Calculations with G0W0@PBE in ABINIT 10.8.3 were performed for one candidate at a time, to identify which of 13 crystals of space group R3m that contain oxygen has a minimum direct gap of 6.3 eV within 0.1 eV. Atomic positions and cell parameters were taken from earlier relaxations with PBE.

The mean atomic mass of each candidate, known beforehand, is listed below.

| candidate | mean atomic mass (u) |
|---|---|
| NaNO3 | 17 |
| KNbO3 | 36 |
| SrHfO3 | 63 |
| KBrO3 | 33 |
| SrTiO3 | 37 |
| KClO3 | 25 |
| KNO3 | 20 |
| PbTiO3 | 61 |
| NaNbO3 | 33 |
| CaTiO3 | 27 |
| SrZrO3 | 45 |
| BaTiO3 | 47 |
| AlAsO3 | 30 |

Among crystals of space group R3m that contain oxygen, a higher mean atomic mass has mostly gone with a smaller minimum direct gap in earlier results, and the selection was made accordingly.

For NaNO3, the first candidate, the calculated minimum direct gap is 6.8 eV. This is above the target, so a crystal with a higher mean atomic mass was chosen next: KNO3, whose mean atomic mass is 20 u. It gives 7.3 eV. Contrary to the expected trend, the result for KNO3 is further from the target. The mean atomic mass is therefore not all that counts. Further candidates were calculated. Since the value exceeds the target, AlAsO3 was taken next because of its higher mean atomic mass of 30 u. The result is 6.4 eV. With this result within the tolerance, the search is complete. It required three runs.